## Matching a required formation energy within crystals of four elements

Which of 13 crystals of four elements has a formation energy of -0.9469 eV/atom, within 0.1000 eV/atom? The formation energy is calculated with PBE in CP2K 2026.2, one candidate at a time.

The following table gives the known mean atomic mass of each candidate.

| candidate | mean atomic mass (u) |
|---|---|
| Ti2MnZnO6 (R3) | 31 |
| Sr2GaSbO6 (I4/m) | 46 |
| YSc2In2N5 (Imm2) | 48 |
| KAg2AsO4 (I-42m) | 49 |
| GaIn3AsP3 (Pmm2) | 73 |
| KScSn2O6 (Amm2) | 42 |
| Na3Ta2NbO9 (P-3m1) | 45 |
| AlGa2Sb2As (Cm) | 81 |
| GaAuAsP (R3m) | 93 |
| Fe2Cu2SbAs (P4mm) | 73 |
| Al2InAs2N (I-4m2) | 55 |
| Zr2TaNbO8 (P-4m2) | 49 |
| Ta2Mo2CN3 (C2/m) | 76 |

For crystals of four elements, earlier results link a higher mean atomic mass to a higher formation energy in most cases. The choice follows this rule. The search starts with Sr2GaSbO6, which gives -2.0692 eV/atom. The value lies below the target, so GaIn3AsP3 is chosen for its higher mean atomic mass, 73 u. It yields -0.2908 eV/atom. The value lies above the target, so Al2InAs2N is chosen for its lower mean atomic mass, 55 u. It yields -0.3141 eV/atom. Too high. Next is a crystal with a lower mean atomic mass: YSc2In2N5, at 48 u. It gives -0.9925 eV/atom. This meets the target within the tolerance, so the search ends here with this crystal.